**The pressure required for a chosen lattice parameter b in Sb4N3F3 (C2/m)**

Target: a lattice parameter b of 3.542 Å for Sb4N3F3 (C2/m), give or take 0.003 Å. The setting to find is the pressure. Calculations are done with LDA in CP2K. The available settings are 0, 3, 6 and 12 GPa. There are no runs at any other setting.

We start at 3 GPa. That gives 3.526 Å.

That is too low, and one run does not tell us which way to go. So a second run at 6 GPa: it gives 3.542 Å. That is close enough to 3.542 Å, within the tolerance, so the search ends after two runs.